Matching a required formation energy within a set of crystals of space group Cmmm

We are looking for a formation energy of -0.55 eV/atom, within 0.10 eV/atom, among 13 crystals of space group Cmmm. The formation energy is calculated for one crystal at a time, with PBEsol in SIESTA 5.4.2.

Earlier calculations give the mean nearest-neighbour distance for each candidate, as listed here.

```
candidate	mean nearest-neighbour distance (Å)
BaSrZr2O6	2.22
BaSr2Zr2SnO9	2.23
TaBiO4	2.04
CuRu	2.55
YNbO4	2.02
AlWSe2S2	2.40
ZrSnTe4	2.87
Al3Cu	2.73
In2CuAu	2.76
VGaO4	1.88
MgZnF4	2.01
CuPt3	2.71
MgHg3O4	2.24
```

Among crystals of space group Cmmm, a larger mean nearest-neighbour distance has mostly gone with a higher formation energy in earlier results, which tells us where to look.

Starting with VGaO4, we get -2.14 eV/atom.

Since the result is too low, MgHg3O4 comes next. Its mean nearest-neighbour distance of 2.24 Å is larger. The calculation gives -1.21 eV/atom.

The last two results define a straight line that meets the target at a mean nearest-neighbour distance of around 2.50 Å. The nearest remaining crystal is CuRu (2.55 Å), which gives 0.41 eV/atom.

A linear estimate from the last two results suggests a mean nearest-neighbour distance of roughly 2.37 Å. We take AlWSe2S2, whose mean nearest-neighbour distance of 2.40 Å is nearest, and get -0.54 eV/atom.

The result is close enough, so the search can stop here with this crystal.